### On the choice of biaxial strain in the (001) plane for a given in-plane stress of TaNbAl2S8 (C2)

This search seeks the biaxial strain in the (001) plane for which TaNbAl2S8 (C2) has an in-plane stress of 0.578 GPa, with a tolerance of 0.100 GPa. Each run is a PBEsol calculation performed in VASP. Calculations are available only at the following settings: -3, -1.5, +1.5 and +3 %.

Starting at −1.5 %, one obtains −0.634 GPa. The result up to this point is too low. Given that more stretching needs more tensile stress, the setting +3 % is examined next. It gives 1.124 GPa. The last two results, joined by a straight line, point to about +1.6 %. Calculation at the nearest available setting, +1.5 %, returns 0.589 GPa. The target of 0.578 GPa is thereby met within the tolerance, and the search stops here.